### Going through crystals that contain gold for one with the wanted density

This search goes through 11 crystals that contain gold looking for a density of 15.63 g/cm³ (tolerance 0.50 g/cm³). Each candidate is calculated on its own, using PBEsol in VASP. The candidates with their known mean atomic mass:

| candidate | structure | mean atomic mass (u) |
|---|---|---|
| Cs2AuCl4 | I4/mmm | 86.37 |
| CuAu2 | P-3m1 | 152.50 |
| In2AuSn2 | Fmm2 | 132.81 |
| AuPt3 | I4/mmm | 195.55 |
| Sc3Au2Pt | P-3m1 | 120.65 |
| Ag2AuBi | P-6m2 | 155.42 |
| Cu5AuCl6 | P3m1 | 60.62 |
| AgAuSn2 | Pnnm | 135.56 |
| AlFe3AuB7 | Pm | 38.93 |
| SrMnAuAs2 | I-4m2 | 97.87 |
| V2AuBiO6 | Pmm2 | 60.38 |

In earlier results for crystals that contain gold, those with a higher mean atomic mass mostly showed a higher density. So we lean on the mean atomic mass when choosing.

1. Run 1 is SrMnAuAs2, and the density comes out as 7.77 g/cm³.
2. Below target. Next is Ag2AuBi, with a higher mean atomic mass (155.42 u). Result: 12.63 g/cm³.
3. Going by a linear estimate, the target sits at a mean atomic mass of about 190.94 u. We ran AuPt3 (195.55 u), the closest left, and got 20.99 g/cm³.

After three runs, the search ends without a suitable crystal. By the guiding rule and what we've computed, its mean atomic mass should lie between 155.42 u and 195.55 u. No untried candidate does. The best we got was 12.63 g/cm³, for Ag2AuBi.